Target: an effective electron mass of 2.8 mₑ, within 0.1 mₑ, among 9 crystals of three elements. Candidates are computed in turn with optB86b-vdW in VASP. Structures come from an earlier relaxation with PBEsol.

The minimum direct gap of every candidate is known from earlier calculations and listed below.

| candidate | minimum direct gap (eV) |
|---|---|
| MgZn2O3 (P3m1) | 1.34 |
| Tl3Br2Cl (P-6m2) | 1.82 |
| BeWO4 (F-43m) | 4.95 |
| AlInS3 (R-3c) | 1.32 |
| InAlN2 (R3m) | 0.89 |
| Lu3InN4 (I4/mmm) | 0.68 |
| SnSiO4 (P2_1) | 3.14 |
| ScInO3 (R32) | 3.21 |
| ScInN2 (R3m) | 1.39 |

Among crystals of three elements, those whose minimum direct gap is larger have mostly shown a larger effective electron mass in earlier results. The search uses this as a guide. ScInO3 comes first. Its effective electron mass is 0.4 mₑ. Since the result falls short of the target, the next candidate is chosen with a larger minimum direct gap. This is BeWO4, with a minimum direct gap of 4.95 eV, and its calculation yields 2.8 mₑ. This crystal is the one the search was looking for.